Out of 11 crystals that contain nitrogen, which one has a mean nearest-neighbour distance of 2.37 Å within 0.03 Å? Candidates are calculated one at a time with PBEsol in VASP to answer this.

The table below gives the mean atomic mass of each candidate, which is already available.

\begin{tabular}{lrr}
\hline
candidate & structure & mean atomic mass (u) \\
\hline
CuMoN2 & P6\_3/mmc & 46.88 \\
Ca3SbN & Pm-3m & 51.20 \\
Al3In2Sb2N3 & Cm & 59.61 \\
Zr4HfWN6 & Pm & 67.61 \\
In7As2P3N2 & Cm & 76.75 \\
V4Co4N & Imm2 & 50.39 \\
Si5PbN8 & F-43m & 32.83 \\
AlInB2N4 & R3m & 27.43 \\
Al4CSN2 & I-42m & 22.50 \\
CrAlMo4N6 & R3 & 45.57 \\
BaSrIN & R3m & 91.46 \\
\hline
\end{tabular}

In earlier results for crystals that contain nitrogen, those with a higher mean atomic mass have mostly had a larger mean nearest-neighbour distance as well, and this guides the choice here.

The search begins with Al4CSN2, for which the mean nearest-neighbour distance is 1.98 Å. The value falls short, so the next choice is CuMoN2, whose mean atomic mass of 46.88 u is higher. Its result is 2.10 Å. That is too low, so the next candidate should have a mean atomic mass that is higher: Al3In2Sb2N3, with 59.61 u. It gives 2.10 Å. Being too low, this calls for a candidate with a mean atomic mass that is higher. In7As2P3N2, at 76.75 u, gives 2.39 Å. This is the crystal we were looking for, so the search stops here.